At which biaxial strain in the (100) plane does the volume per atom of CaNiGeH (P4/nmm) come to 15.19 Å³, within 0.02 Å³? Calculations with PET-OMat-S in UPET answer this. At present, the runs are limited to -1, -0.5, 0, +0.5 and +1 %.

A first calculation at 0 % yields 15.37 Å³. The value so far is too high. Since stretching a crystal usually gives it more volume, the next run uses -1 %, which gives 15.15 Å³. With the target somewhere between -1 % and 0 %, the next choice is -0.5 %, which gives 15.26 Å³. Neither -1 % nor -0.5 % gives a result within the tolerance, even though these neighbouring settings enclose the target of 15.19 Å³. The better of the two is -1 %, at 15.15 Å³. A linear estimate between them puts the target at about -0.82 %.